# Search over biaxial strain in the (10-10) plane for a target density of CdSe (wurtzite)

For CdSe (wurtzite), the biaxial strain in the (10-10) plane is sought at which the density equals 5.60 g/cm³ to within 0.01 g/cm³. The runs were made in the unnamed code with PBEsol. The runs are limited to -2, -1, 0, +1 and +2 %, and no other settings can be calculated.

A first run was made at -1 %, giving 5.70 g/cm³. The value obtained so far is too high. Since stretching a crystal usually lowers its density, the next run is made with +1 %, which gives 5.60 g/cm³. This agrees with the target of 5.60 g/cm³ within the tolerance. The search is therefore completed, after two runs.